# Tuning the heat capacity at 300 K of InP (zinc blende) by share of In replaced by B

To see at which share of In replaced by B InP (zinc blende) attains a heat capacity at 300 K of 20.3 J/(K·mol of atoms), within 0.4 J/(K·mol of atoms), we run a sequence of calculations with PBEsol in VASP. The calculations are limited to a fixed set of settings, namely 0, 25, 50, 75 and 100 %, and no values in between are available.

The first calculation is done at 100 %. It gives 14.7 J/(K·mol of atoms).

The first run used a setting at one end of the available range, and its value came out too low. Only settings on one side remain, so the next run uses 75 %. It gives 18.3 J/(K·mol of atoms).

Treating the last two runs as lying on a straight line, the target falls at about 61 %. At 50 %, the nearest available setting, we find 20.1 J/(K·mol of atoms).

With this the target of 20.3 J/(K·mol of atoms) is reached within the tolerance, and the search ends after three runs.